The question here is which of 10 crystals of space group R-3m has a maximum zone-centre phonon frequency without LO shift of 739 cm⁻¹, within 10 cm⁻¹. We calculate the maximum zone-centre phonon frequency without LO shift one candidate at a time, with SevenNet-l3i5 in SevenNet. For reference, the candidates and their bulk moduli from earlier calculations are:

<table>
<tr><th>candidate</th><th>bulk modulus (GPa)</th></tr>
<tr><td>SrPbF4</td><td>66.2</td></tr>
<tr><td>Zr4SiO10</td><td>234.7</td></tr>
<tr><td>BaPbF4</td><td>62.0</td></tr>
<tr><td>Cs4NbAlBr12</td><td>7.1</td></tr>
<tr><td>Ta2Al3Co</td><td>169.1</td></tr>
<tr><td>TiNiSi4</td><td>114.3</td></tr>
<tr><td>Rb2Pb3Bi</td><td>24.8</td></tr>
<tr><td>Pd3Bi2O2</td><td>86.3</td></tr>
<tr><td>Sc3AlCd2O8</td><td>142.3</td></tr>
<tr><td>CaPbF4</td><td>69.2</td></tr>
</table>

Among crystals of space group R-3m, a higher bulk modulus has mostly gone with a higher maximum zone-centre phonon frequency without LO shift in earlier results, and the search uses this to choose candidates. First up is CaPbF4. The calculation gives a maximum zone-centre phonon frequency without LO shift of 309 cm⁻¹. We need to go up, so we try Zr4SiO10, whose bulk modulus of 234.7 GPa is higher. The calculation gives 741 cm⁻¹. This is the crystal we were looking for, and the search ends here.